At which strain along [001] under uniaxial stress does the mean nearest-neighbour distance of Zr2HfTiO8 (P-42m) reach 2.003 Å, within 0.001 Å? To answer this, calculations with SevenNet-l3i5 in SevenNet are run at several settings. In answering it, we can draw only on calculations at -1.5, -0.75, 0, +0.75 and +1.5 %, the settings at which runs are possible.

Starting at 0 %, we obtain 1.998 Å. The result up to this point is too low. It is known that stretching a crystal usually moves its atoms apart, so the setting has to be shifted accordingly, and with +0.75 % the calculation gives 2.003 Å. This lies within the tolerance of the target, so the search ends here.